Calculations with PBE, performed in VASP, are used to find the biaxial strain in the (100) plane that brings the density of AlNi2Sb (P4mm) to 7.471 g/cm³ within 0.008 g/cm³. Runs are possible at -3, -1.5, 0, +1.5 and +3 % only, and no other settings were considered.

The initial run is performed at 0 % and gives 7.361 g/cm³. Because stretching a crystal usually lowers its density, and the current value is too low, the search was moved to −1.5 %. There, 7.404 g/cm³ was obtained. The straight line through the two latest values crosses the target at roughly −3.8 %. Accordingly, −3 % is chosen as the nearest available setting, and 7.470 g/cm³ is obtained. This result meets the target within the tolerance. The search was accordingly concluded, three runs having been made in all.